# Tuning the in-plane stress of AlP (zinc blende) by biaxial strain in the (110) plane

The aim here is an in-plane stress of 3.3 GPa for AlP (zinc blende), accurate to 0.4 GPa, and the setting to vary is the biaxial strain in the (110) plane. All runs use PBE in GPAW. The calculations are limited to a fixed set of settings, namely -2.4, -1.2, +1.2 and +2.4 %, and no values in between are available.

We begin at +2.4 % and obtain 4.0 GPa. The value so far is too high. Since more stretching needs more tensile stress, the next setting should lie on the side this indicates, and so we take +1.2 %, which gives 2.0 GPa. Between the neighbouring settings +1.2 % and +2.4 % the result passes the target of 3.3 GPa, yet neither run falls within the tolerance. The best we have is +2.4 %, which gives 4.0 GPa. If we interpolate linearly, the target corresponds to about +2.0 %.